Crystals of space group I-4m2: selection by formation energy

Which of 9 crystals of space group I-4m2 has a formation energy of -1.61 eV/atom, within 0.09 eV/atom? To answer this, the formation energy is calculated for one candidate at a time with PBEsol in Quantum ESPRESSO 7.5.

Known from earlier calculations, the mean nearest-neighbour distance of the candidates is as follows.

```json
[
  {"candidate": "Hg5Te3Se2", "mean nearest-neighbour distance (Å)": 2.738},
  {"candidate": "ZrAsN2Cl", "mean nearest-neighbour distance (Å)": 2.128},
  {"candidate": "LaTaGe2O8", "mean nearest-neighbour distance (Å)": 1.841},
  {"candidate": "Mg5SeS4", "mean nearest-neighbour distance (Å)": 2.461},
  {"candidate": "Ga3PN2", "mean nearest-neighbour distance (Å)": 2.045},
  {"candidate": "Zr2TiSiO8", "mean nearest-neighbour distance (Å)": 1.783},
  {"candidate": "YSc2AlN4", "mean nearest-neighbour distance (Å)": 2.175},
  {"candidate": "Al4GaSb2As3", "mean nearest-neighbour distance (Å)": 2.523},
  {"candidate": "Ga3Sb2As", "mean nearest-neighbour distance (Å)": 2.564}
]
```

Previous results show a trend within crystals of space group I-4m2: a larger mean nearest-neighbour distance mostly goes with a higher formation energy. The search uses this to choose.

For the first candidate, Hg5Te3Se2, the formation energy comes out as -0.14 eV/atom.

The value is above the target. Moving to a smaller mean nearest-neighbour distance, the search turns to YSc2AlN4 (2.175 Å), which gives -1.65 eV/atom.

That crystal meets the target of -1.61 eV/atom, and the search stops here.